### Target maximum atomic spin moment for Mn3IrN (Pm-3m) and the share of Ir replaced by Ag that yields it

The maximum atomic spin moment of Mn3IrN (Pm-3m) depends on the share of Ir replaced by Ag. Which share of Ir replaced by Ag gives 2.99 μB, within 0.02 μB? PBE+rVV10L calculations in VASP are used to find out. The calculations use structures relaxed beforehand with PBE. Runs are available only at 0, 33.3, 66.7 and 100 %.

The search starts at 66.7 %. The result is 3.14 μB. That is too high. One run does not show which way to go. A second run is made at 100 %. It gives 3.28 μB.

A straight line through the last two runs reaches the target at about 31 %. The nearest setting available is 33.3 %. It gives 2.99 μB. This is within the tolerance. The search ends.